Locating a wanted minimum direct gap among crystals of space group R3m

One candidate at a time, TASK calculations in VASP 6.6.1 give the minimum direct gap of 13 crystals of space group R3m, with the aim of reaching 0.875 eV within 0.100 eV. All structures used here had first been relaxed with HSE06. The mean atomic mass of each candidate is already known and is listed below.

```
candidate	mean atomic mass (u)
AlCdAsSe	73.32
Cd4HgTe4Se	123.96
ZnCd4Te4Se	110.44
MgAl4As4Se	51.09
InGaZnO4	44.85
BeCd4Te4Se	104.80
ScBN2	20.95
InAsO3	47.55
ZnAl4As4Se	55.20
ZnAlAsSe	61.56
Al4HgAs4Se	68.72
YAsO3	42.36
GaBN2	27.14
```

Since earlier results for crystals of space group R3m show that those with a higher mean atomic mass mostly have a smaller minimum direct gap, the mean atomic mass of each candidate offered a guide to where its minimum direct gap would lie.

For the first candidate, InAsO3, the calculated minimum direct gap is 4.652 eV. With the value too high, a candidate with a higher mean atomic mass follows. ZnCd4Te4Se, whose mean atomic mass is 110.44 u, gives 1.647 eV. The result lies above the target. The next candidate therefore has a higher mean atomic mass: Cd4HgTe4Se, at 123.96 u, which gives 0.928 eV. This crystal is the one that was looked for, and the search ends after three runs.